**A target Debye temperature among crystals of space group I-4m2**

Task: find, among 12 crystals of space group I-4m2, a crystal whose Debye temperature is 211 K (tolerance 10 K). Method: PBEsol, program: VASP, one candidate per run.

Earlier calculations give the mean nearest-neighbour distance for each candidate, as listed below.

```
candidate	mean nearest-neighbour distance (Å)
AlGa2In2Sb5	2.6981
Cd2HgTe3	2.8136
MgHg2Te3	2.8032
Al4GaAs3P2	2.4148
MnTe	2.6587
CdHg4Te5	2.8194
InAgAu2	2.8865
Al2AgAsSe2	2.4627
Zn2CdTe2Se	2.5872
Zr2SiGeO8	1.7640
AlIn2As3	2.5528
Zn3Hg2Te5	2.6897
```

For crystals of space group I-4m2, earlier results indicate that the Debye temperature is mostly lower where the mean nearest-neighbour distance is larger. The choice of candidates follows this trend. The first candidate is AlIn2As3. Its Debye temperature comes out at 272 K. The last result is too high, so the next candidate has a larger mean nearest-neighbour distance: Zn3Hg2Te5, with 2.6897 Å. It gives 179 K. A line through the last two points meets the target at a mean nearest-neighbour distance of about 2.6426 Å. MnTe, with 2.6587 Å, lies closest and yields 145 K. The result for MnTe moved away from the target, against the rule of thumb. The mean nearest-neighbour distance is therefore not all that counts. The search continues. Since the value is below the target, we move to a smaller mean nearest-neighbour distance and take Zn2CdTe2Se, whose mean nearest-neighbour distance is 2.5872 Å. The result is 209 K. This crystal meets the target 211 K within the tolerance, so it is the one sought. The search ends after four runs.